The question is at which biaxial strain in the (11-20) plane the mean nearest-neighbour distance of CdO (wurtzite) reaches 2.2252 Å, within 0.0008 Å. We answer it with PBE calculations in GPAW 26.7.0. Keep in mind that calculations are possible at 0, +1, +2 and +3 % and at no other settings.

The first run, at 0 %, gives 2.2160 Å. Known from physics: stretching a crystal usually moves its atoms apart. With the current value too low, the search moves to +2 % and obtains 2.2253 Å. The target is reached within the tolerance after two runs, and the search is complete.